The task is to find which of 14 crystals that contain boron has an effective hole mass of 0.610 mₑ, within 0.020 mₑ. The effective hole mass is computed with r2SCAN in VASP 6.6.1, one candidate at a time. The table below lists the minimum direct gap of each candidate, taken from earlier calculations.

<table>
<tr><th>candidate</th><th>structure</th><th>minimum direct gap (eV)</th></tr>
<tr><td>VBO4</td><td>I-4</td><td>3.268</td></tr>
<tr><td>ScGa2BN4</td><td>P3m1</td><td>2.927</td></tr>
<tr><td>InBAsP</td><td>Pmn2_1</td><td>0.496</td></tr>
<tr><td>AlBN2</td><td>Pca2_1</td><td>5.289</td></tr>
<tr><td>LaScB2S6</td><td>R-3</td><td>2.421</td></tr>
<tr><td>Al3B5N8</td><td>Cm</td><td>3.837</td></tr>
<tr><td>B3Sb2As</td><td>P3m1</td><td>1.166</td></tr>
<tr><td>In5BN6</td><td>R3</td><td>0.470</td></tr>
<tr><td>Ga2BP3</td><td>Imm2</td><td>1.443</td></tr>
<tr><td>B2PN</td><td>R3m</td><td>1.624</td></tr>
<tr><td>Al2B3As2P3</td><td>Imm2</td><td>0.477</td></tr>
<tr><td>Al2GaB3P6</td><td>P3m1</td><td>1.079</td></tr>
<tr><td>Sc5BN6</td><td>R32</td><td>2.452</td></tr>
<tr><td>LuScB2S6</td><td>R-3</td><td>2.379</td></tr>
</table>

We rely on a trend seen earlier for crystals that contain boron: where the minimum direct gap is larger, the effective hole mass is mostly larger as well. This helps decide which candidate comes next.

We start with InBAsP. It gives 0.203 mₑ. To bring the value up toward the target, we try a larger minimum direct gap. Ga2BP3, at 1.443 eV, gives 0.245 mₑ. That is below the target, so the next candidate should have a larger minimum direct gap: LuScB2S6, whose minimum direct gap is 2.379 eV. It gives 0.619 mₑ. This is close enough to the target, and the search among the candidates ends here after three runs.